Which biaxial strain in the (001) plane gives VAl3 (I4/mmm) the wanted mean nearest-neighbour distance

Question: at which biaxial strain in the (001) plane does the mean nearest-neighbour distance of VAl3 (I4/mmm) reach 2.67 Å, within 0.01 Å? Calculations with r2SCAN in VASP answer it. Runs are available only at 0, +1, +2 and +3 %.

The first run is at 0 %. It gives 2.65 Å.

So far the value is too low. The search moves to +1 % because stretching a crystal usually moves its atoms apart. Result: 2.67 Å. This meets the target of 2.67 Å. No further runs.